For GaCuSe2 (I-42d), the share of Se replaced by S required for a lattice parameter a of 5.324 Å within 0.010 Å is located by successive r2SCAN runs in the unnamed code. Calculations are available only at the following settings: 0, 25, 50, 75 and 100 %.

The first setting, 0 %, yields 5.608 Å. With the first result, obtained at the end of the range, exceeding the target, the remaining candidates all lie on one side. 25 % follows and yields 5.534 Å. From a straight line through the last two runs, the target lies at about 96 %. The run at 100 %, the closest available setting, gives 5.319 Å. Result: 100 %, giving 5.319 Å (target 5.324 Å). Total: three runs.

The table below lists every run in the sequence in which it was carried out.

\begin{tabular}{lr}
\hline
share replaced (\%) & a (Å) \\
\hline
0 & 5.608 \\
25 & 5.534 \\
100 & 5.319 \\
\hline
\end{tabular}